### Search over share of As replaced by P for the entropy at 298 K of InAs (zinc blende)

For InAs (zinc blende), the share of As replaced by P is sought at which the entropy at 298 K equals 35.8 J/(K·mol of atoms) to within 0.3 J/(K·mol of atoms). The runs are done with PBEsol in VASP 6.6.1. Runs are available only at 0, 25, 50, 75 and 100 %.

A first calculation at 75 % yields 34.0 J/(K·mol of atoms). Too low, but the direction is not yet known, so the next run is at 100 %. It gives 32.3 J/(K·mol of atoms). A linear estimate from the last two results puts the target near 49 %. The closest setting is 50 %, which gives 35.7 J/(K·mol of atoms). This meets the target of 35.8 J/(K·mol of atoms) within the tolerance, and the search stops after three runs.